### Setting the density of TiW (CsCl type) by strain along [111] under uniaxial stress

At what strain along [111] under uniaxial stress does the density of TiW (CsCl type) reach 11.967 g/cm³, within 0.008 g/cm³? Calculations with PBE in VASP 6.6.1 answer this. Runs are possible only at -2.4, -1.2, 0, +1.2 and +2.4 %.

The first setting tried is 0 %. It yields 11.988 g/cm³. The result is too high, and stretching a crystal usually lowers its density. So +1.2 % is the next setting. It yields 11.949 g/cm³. Result of the search: no setting fits. 11.967 g/cm³ sits between the values for the neighbours 0 % and +1.2 %, and both are too far off. The nearer is +1.2 %, at 11.949 g/cm³. Joining the two results by a straight line gives about +0.6 %.